Setting strain along [010] under uniaxial stress to reach a chosen mean nearest-neighbour distance in Hf2TiSnO8 (Immm)

For Hf2TiSnO8 (Immm), the question is which strain along [010] under uniaxial stress yields a mean nearest-neighbour distance of 2.0281 Å, within 0.0010 Å. The answer is sought through SevenNet-l3i5 calculations performed with SevenNet 0.13.0. Only the settings -0.75, 0, +0.75 and +1.5 % are accessible to the calculations.

The first run, at 0 %, gives 2.0307 Å. At this stage the result is too high. It is known that stretching a crystal usually moves its atoms apart. The search therefore moves to -0.75 %, where the value is 2.0257 Å. The results for the adjacent settings -0.75 % and 0 % enclose the target of 2.0281 Å, yet both lie outside the tolerance. The search thus ends without a match. The better of the two is -0.75 %, at 2.0257 Å. Linear interpolation between the results indicates a crossing at about -0.39 %.